# The elastic constant C33 of crystals that contain aluminium: a targeted search

Which of 9 crystals that contain aluminium has an elastic constant C33 of 80.7 GPa, within 8.0 GPa? The elastic constant C33 was calculated for one candidate at a time with PBE in VASP.

The following table lists the formation energy of each candidate, taken from earlier calculations.

| candidate | formation energy (eV/atom) |
|---|---|
| MgAlInO4 (R3m) | -2.411 |
| ScAl5N6 (R3) | -1.415 |
| AlCd3 (P4/mmm) | 0.091 |
| AlAgPtIr (P4mm) | -0.222 |
| NbAl (P4/mmm) | -0.293 |
| AlNiCu (P3m1) | -0.155 |
| Sc3AlN4 (R-3m) | -1.687 |
| Al2CoRu (P4/mmm) | -0.621 |
| Al2In3As4P (R3m) | -0.325 |

Within crystals that contain aluminium, the formation energy and the elastic constant C33 have mostly moved in opposite directions in earlier results, those with a higher formation energy having a lower elastic constant C33. The next candidate is chosen accordingly.

1. Starting with Sc3AlN4, the result is 451.1 GPa.
2. The next candidate is AlCd3, selected for its higher formation energy of 0.091 eV/atom, since the previous value was too high. Its result is 80.8 GPa.

This is the crystal that was looked for, and the search concludes after two runs.